A lattice parameter c of 5.952 Å, within 0.020 Å, is targeted for Cd2SeS (P-4m2) by varying the share of Cd replaced by Zn. All runs were made in UPET 0.3.1 with PET-OMat-S. Runs can only be performed at the following settings: 0, 25, 50, 75 and 100 %.

A first calculation was made at 100 %, giving 5.594 Å. A result that is too low at the edge of the range leaves only one direction open. Accordingly, 75 % was chosen next, giving 5.702 Å. The linear estimate based on the last two points is about 17 %. Since 25 % is the nearest setting that can be used, it was run next and yields 5.945 Å. This falls within the tolerance, so the search is complete after three runs.